Among 11 crystals that contain titanium, one is sought whose shear modulus is 120.78 GPa within 4.00 GPa. Calculations with PET-OMAD-S in UPET are run on one candidate after another. For reference, the table below gives the formation energy of the candidates, taken from earlier calculations.

```
candidate            formation energy (eV/atom)
TiAgIr2 (P4/mmm)                        -0.3115
TiWMo2Si8 (I-4m2)                       -0.5367
TiTaAl6 (Cmmm)                          -0.3653
ZrHfTiN3 (P3m1)                         -1.9357
Ti4Al3Cu (I4/mmm)                       -0.3139
TiNb2Si6 (C222)                         -0.6605
ZrTi6N7 (R-3m)                          -1.9446
ZrHfTi2Nb2N6 (P3m1)                     -1.6863
HfTiGe2 (R-3m)                          -0.5966
Ti2MoN3 (P-3m1)                         -1.4052
Ti3AlN4 (P3m1)                          -1.4789
```

We can use a trend seen before in crystals that contain titanium: a higher formation energy mostly comes with a lower shear modulus. It points to the next candidate.

The search opens with ZrTi6N7, whose shear modulus is 158.42 GPa. That is above the target. A crystal with a higher formation energy should help, so Ti2MoN3 (-1.4052 eV/atom) is next, giving 122.11 GPa. This crystal meets the target, and we stop.